# Finding the right share of Mo replaced by W for a target lattice parameter c of TaMoN2 (P-6)

At what share of Mo replaced by W is the lattice parameter c of TaMoN2 (P-6) equal to 5.727 Å, within 0.002 Å? We settle this with PBEsol calculations in Quantum ESPRESSO 7.5. In this set of calculations, runs are possible at 0, 33.3, 66.7 and 100 % and nowhere in between.

We start at 66.7 % and get 5.751 Å. Too high so far. A second run at 33.3 %, to learn the direction, gives 5.741 Å.

Still short of the target, so we push on to 0 %, which gives 5.728 Å. This is within the tolerance, and no further runs are needed.